Among 15 crystals that contain lanthanum, we look for one whose volume per atom is 14.40 Å³, to within 1.00 Å³. Each candidate is calculated in turn with PBE, using VASP. Before any calculation, we have the mean atomic mass of each candidate, as listed below.

| candidate | mean atomic mass (u) |
|---|---|
| LaAl3N2 (P-6m2) | 41.3 |
| KLa (R-3m) | 89.0 |
| LaTiH3 (P4/mmm) | 38.0 |
| La4H (Pm-3m) | 111.3 |
| LaCoPO (P4/nmm) | 61.2 |
| CsLa4 (Im-3m) | 137.7 |
| LaO4 (R-3m) | 40.6 |
| La2AlF (P-3m1) | 81.0 |
| La2TaO2 (P4/mmm) | 98.2 |
| La2LuN3 (P4/mmm) | 82.5 |
| La2TiF (P4/mmm) | 86.2 |
| La3B2 (Pm-3m) | 87.7 |
| La2O3 (P-62m) | 65.2 |
| La3Hf2O3 (R-3m) | 102.7 |
| LaBe (CsCl type) | 74.0 |

For crystals that contain lanthanum, previous results indicate that the mean atomic mass and the volume per atom tend to rise together, those with a higher mean atomic mass mostly having a larger volume per atom. We use this to pick candidates.

1. The search starts with La3Hf2O3. Its volume per atom is 20.79 Å³.
2. Since the value is too high, the next candidate is La2TiF, with a lower mean atomic mass of 86.2 u. Its result is 23.62 Å³.
3. With La2TiF the value moved the wrong way. The mean atomic mass guides the search, but it does not decide everything, and we carry on. To bring the value down, we move to a lower mean atomic mass and take LaCoPO, at 61.2 u. The calculation gives 16.61 Å³.
4. Too high. Following the rule of thumb, we choose LaAl3N2, whose mean atomic mass of 41.3 u is lower, and find 27.60 Å³.
5. Contrary to the rule of thumb, LaAl3N2 lies further from the target. Evidently the mean atomic mass is not the whole story, and we continue. To bring the value down, we move to a lower mean atomic mass and take LaTiH3, at 38.0 u. The calculation gives 14.24 Å³.

The result meets the target of 14.40 Å³ within the tolerance, and this crystal is the one sought.